We search 12 crystals of two elements for one with a maximum zone-centre phonon frequency without LO shift of 885.6 cm⁻¹, give or take 90.0 cm⁻¹, running SevenNet-0+D3(BJ) in SevenNet 0.13.0 for one candidate at a time. Earlier calculations give the mean nearest-neighbour distance for each candidate, listed in the table below.

```
candidate  structure  mean nearest-neighbour distance (Å)
InSe             R3m                                 2.66
HfSe2      CdI2 type                                 2.67
ZnTe          P6_422                                 2.67
GaS             R-3m                                 2.34
GaN        rock salt                                 2.12
Si3N4          I-43d                                 1.75
CO2             Pbcn                                 1.17
SiO2          P6_322                                 1.62
Na3As          Fm-3m                                 3.03
H4C5          P2_1/c                                 1.13
Sb2Te3          R-3m                                 3.03
GaSe            C2/m                                 2.45
```

The choice follows a trend from earlier results: in crystals of two elements, the mean nearest-neighbour distance and maximum zone-centre phonon frequency without LO shift mostly move in opposite directions, so a larger mean nearest-neighbour distance points to a lower maximum zone-centre phonon frequency without LO shift.

We start with H4C5 and get 3087.7 cm⁻¹. That is too high, so we move to a crystal with a larger mean nearest-neighbour distance: InSe, at 2.66 Å. It gives 235.0 cm⁻¹. From the last two results, a straight line places the target at a mean nearest-neighbour distance of about 2.31 Å. GaS, with 2.34 Å, lies closest and yields 337.0 cm⁻¹. That is too low, so we move to a crystal with a smaller mean nearest-neighbour distance: GaN, at 2.12 Å. It gives 170.4 cm⁻¹. GaN breaks the expected trend and moves the value away from the target. We note that the mean nearest-neighbour distance is not everything and continue. We need a higher value and turn to SiO2, with a smaller mean nearest-neighbour distance of 1.62 Å. It returns 1230.8 cm⁻¹. We fit a straight line to the last two results and find a mean nearest-neighbour distance of about 1.78 Å. Among the rest, Si3N4 (1.75 Å) is nearest. It gives 938.9 cm⁻¹. That matches 885.6 cm⁻¹, and the search ends with this crystal after six runs.